# Finding the strain along [010] under uniaxial stress that gives MgCd2Te2Se (Cm) a chosen volume per atom

This section looks for the strain along [010] under uniaxial stress at which MgCd2Te2Se (Cm) has a volume per atom of 32.18 Å³. A deviation of 0.02 Å³ is allowed. The calculations use MACE-MPA-0+D3(BJ) in MACE. We were limited to runs at -1.5, 0, +1.5 and +3 %.

The first run, at 0 %, gives 32.07 Å³. So far the result is too low. Since stretching a crystal usually gives it more volume, the next setting should be +1.5 %. The run with +1.5 % gives 32.19 Å³. The result matches 32.18 Å³ within the tolerance. So the search stops after two runs. An interpolation between the runs gives about +1.38 % for exactly 32.18 Å³.